Search for a target band gap among crystals that contain aluminium

This search aims to identify, among 15 crystals that contain aluminium, one whose band gap equals 1.580 eV within 0.060 eV. The band gap of each candidate is computed individually with PW91 in Quantum ESPRESSO 7.5. Structural relaxation had been performed separately, with PBEsol, before the values reported here were computed. The following table lists the candidates with their previously known mean atomic mass.

| candidate | structure | mean atomic mass (u) |
|---|---|---|
| AlInSbN | P3m1 | 69.4 |
| AlAs | Pa-3 | 51.0 |
| AlInSbAs | P3m1 | 84.6 |
| TiAl2 | I4/mmm | 33.9 |
| Al4Sb3P | P-43m | 63.0 |
| Al2GaP3 | I-4m2 | 36.1 |
| Ta2Al3 | P4/m | 88.6 |
| NbAlO4 | C2/m | 30.6 |
| GaAl3As4 | Amm2 | 56.3 |
| AlInP2 | Pmc2_1 | 50.9 |
| Al2AsP | R3m | 40.0 |
| NbAl10Mo | R-3 | 38.2 |
| AlInB4As2P4 | P-4m2 | 38.2 |
| Al2Pt4P3I3 | P3m1 | 109.0 |
| Ti2Al3RhRu4 | P4mm | 68.4 |

In earlier results for crystals that contain aluminium, the mean atomic masses and band gaps mostly move in opposite directions: a higher mean atomic mass goes with a smaller band gap. The search draws on this. Beginning with Al4Sb3P, the calculation yields a band gap of 0.840 eV. The result lies below the target. Moving to a lower mean atomic mass, the next candidate is AlInP2 (50.9 u), which gives 1.506 eV. To bring the result up, a candidate with a lower mean atomic mass is needed. The next calculation is for Al2AsP, with a mean atomic mass of 40.0 u, and gives 1.327 eV. With Al2AsP, the search moved away from the target rather than toward it, in contradiction to the rule of thumb. Evidently more than the mean atomic mass is involved. The search is carried on from here. As the value is too low, a candidate with a lower mean atomic mass is selected, namely Al2GaP3, with 36.1 u. Its result is 1.596 eV. The crystal thus meets the target of 1.580 eV, and the search concludes.